**Degree of spin polarisation near the Fermi level among crystals that contain manganese**

Goal: a degree of spin polarisation near the Fermi level of 83 %, within 3 %. Candidates: 8 crystals that contain manganese. Method: PBE in Quantum ESPRESSO, one candidate per run.

Earlier calculations give the volume per atom of each candidate. The table lists them.

| candidate | structure | volume per atom (Å³) |
|---|---|---|
| MnFeAs2O6 | Cm | 13.37 |
| Mn2PbSb | P-6m2 | 21.36 |
| MnFeNi3Pt3 | P-4m2 | 13.25 |
| Mn6NiIrN2 | Fm-3m | 11.52 |
| MnBiO3 | P4mm | 12.59 |
| NbMnSi | P-62m | 13.80 |
| MnAu2 | I4/mmm | 16.88 |
| Mn2FeIr | Heusler | 12.65 |

Earlier results for crystals that contain manganese show that a larger volume per atom mostly goes with a lower degree of spin polarisation near the Fermi level. We use this to choose.

MnAu2 is calculated first. Its degree of spin polarisation near the Fermi level is 6 %. The result is below the target. We pick a crystal with a smaller volume per atom. This is MnBiO3, at 12.59 Å³. It gives 82 %. This crystal matches the target. The search ends.